# Screening crystals of space group Immm by formation energy

Goal: among 11 crystals of space group Immm, find one with a formation energy of -1.4987 eV/atom, within 0.0500 eV/atom. Formation energy is calculated one candidate at a time with PBE in CP2K 2026.2. Volume per atom of the candidates, from earlier calculations:

```
candidate  volume per atom (Å³)
HgPb2Se3                   28.4
RbO                        23.5
Ta3B4                      10.3
ZnPb2Se3                   26.8
SiGeSn2O8                  10.8
SnBi2SeS2                  26.9
Ta2NbC3                    11.2
SnBi2Se3                   28.8
Ti3Nb2N5                   10.1
AgAuBi2                    26.8
Cd7Se5S2                   23.2
```

Earlier results on crystals of space group Immm show a trend: where volume per atom is larger, formation energy is mostly higher. Candidates are chosen with this in mind.

The first crystal calculated is Ta3B4, with a formation energy of -0.8051 eV/atom. The result is above target, so Ti3Nb2N5, with a smaller volume per atom of 10.1 Å³, is next. It gives -1.5086 eV/atom. Match found after two runs: this is the crystal that was sought.